At which biaxial strain in the (001) plane does the band gap of CaTe (rock salt) reach 2.42 eV, within 0.01 eV? This section answers the question with HSE06@PBE calculations in GPAW 26.7.0. The crystal structures were relaxed beforehand with PBEsol, a different method from the one used for these calculations. You may choose only among -1, 0, +1 and +2 %, since no other settings can be run.

The search begins with a run at +1 %, which gives 2.37 eV. We are below the target, but one run cannot tell us the direction. A second run at −1 % gives 2.26 eV. Following a straight line through the last two points, the target should lie near +1.9 %. So the next run is at +2 %, the closest setting, and gives 2.42 eV. This meets the tolerance, and the search finishes.